The question is at which strain along [001] under uniaxial stress the minimum direct gap of ScAlInN3 (Imm2) reaches 1.978 eV, to within 0.010 eV. Calculations with VASP 6.6.1 at the PBEsol level are used to answer it. Calculations are, however, available only at 0, +0.8, +1.6 and +2.4 %, so the answer must be drawn from these settings alone.

The calculation at 0 % returns 2.043 eV. +1.6 % is taken next, because the first run, made at the outermost setting, returned a value that was too high and so left only one direction open. The value at +1.6 % is 1.910 eV. Drawing a straight line through the two most recent results, one expects the target at roughly +0.78 %. At +0.8 %, the nearest available setting, the value is 1.976 eV. This agrees with the target of 1.978 eV to within the tolerance, and the search ends after three runs.